## Adjusting the volume per atom of Ta3Co5Rh2Ru2 (Pmm2) by varying the biaxial strain in the (001) plane

The task is to find the biaxial strain in the (001) plane at which Ta3Co5Rh2Ru2 (Pmm2) has a volume per atom of 13.69 Å³, allowing a deviation of 0.04 Å³. To do so, we perform calculations with PBE in VASP. The available settings are limited to -3, -1.5, 0, +1.5 and +3 %, and the answer must be sought among these.

Our starting point is -1.5 %, which gives 13.11 Å³. The value so far is too low. We know that stretching a crystal usually gives it more volume, so the next setting to try is 0 %. It gives 13.30 Å³. A linear estimate from the last two runs places the target near +3.1 %. The closest setting we can use is +3 %, and there the result is 13.67 Å³. This lies within the tolerance, and we stop the search at this point.

To close this part, the runs are shown once more in a single table, in the order in which they were done.

| strain (%) | volume per atom (Å³) |
|---|---|
| -1.5 | 13.11 |
| 0 | 13.30 |
| 3 | 13.67 |